To find the biaxial strain in the (11-20) plane that brings the mean nearest-neighbour distance of GaAlN2 (P3m1) to 1.923 Å, within a tolerance of 0.002 Å, a sequence of PBE+D3 calculations was run with CP2K. In practice this question can only be addressed at -1, 0, +1 and +2 %, since these are the only settings at which runs are possible.

At +2 %, the initial calculation yields 1.933 Å. The result so far was too high, and since stretching a crystal usually moves its atoms apart, the next run used +1 %, which gave 1.923 Å. This value is within the tolerance of the target, so no further runs were needed, and the search was complete after two runs.